**Setting strain along [010] under uniaxial stress so that TiSi (Pnma) has the wanted maximum zone-centre phonon frequency without LO shift**

Question: at which strain along [010] under uniaxial stress does the maximum zone-centre phonon frequency without LO shift of TiSi (Pnma) reach 469 cm⁻¹, within 1 cm⁻¹? Answered with PBEsol calculations in the unnamed code. The available settings are -1, -0.5, 0, +0.5 and +1 %, and no runs can be made at other values.

The first run, at 0 %, gives 465 cm⁻¹. Below target. To find the direction, a second run at -1 %: 471 cm⁻¹. A straight line through the last two runs reaches the target at about -0.67 %. Nearest available setting: -0.5 %, giving 468 cm⁻¹. That is near enough to 469 cm⁻¹, so the search ends after three runs.